NiPt (P2): finding the strain along [001] under uniaxial stress that gives a chosen mean nearest-neighbour distance

Which strain along [001] under uniaxial stress brings the mean nearest-neighbour distance of NiPt (P2) to 2.6257 Å, within 0.0006 Å? Calculations with PBE, carried out in VASP, settle this. The settings open to calculation are -1.6, -0.8, 0, +0.8 and +1.6 %.

A first calculation at 0 % gives 2.6225 Å. This is too low. One run does not show which way to go, so a second run follows at +0.8 %. It gives 2.6188 Å. A straight line through the last two runs reaches the target at about −0.69 %. The nearest available setting is −0.8 %, and it gives 2.6258 Å. The tolerance is satisfied. The search therefore ends.